The aim is to find the biaxial strain in the (100) plane at which the maximum zone-centre phonon frequency without LO shift of GeSnTe2 (P4/mmm) reaches 82.99 cm⁻¹, within 2.00 cm⁻¹. This is determined by a series of PET-OMat-S calculations in UPET 0.3.1. Calculations are available only at the following settings: -1, 0, +1 and +2 %.

The initial setting is 0 %. This gives 87.68 cm⁻¹.

The value is too high. Since one run alone does not indicate the direction, a further calculation is performed at +1 %. It yields 78.87 cm⁻¹. Although 82.99 cm⁻¹ lies between the results for 0 % and +1 %, which are adjacent among the available settings, neither result falls within the tolerance. Of the two, +1 % comes closest, with 78.87 cm⁻¹. Interpolating linearly gives an estimate of about +0.5 %.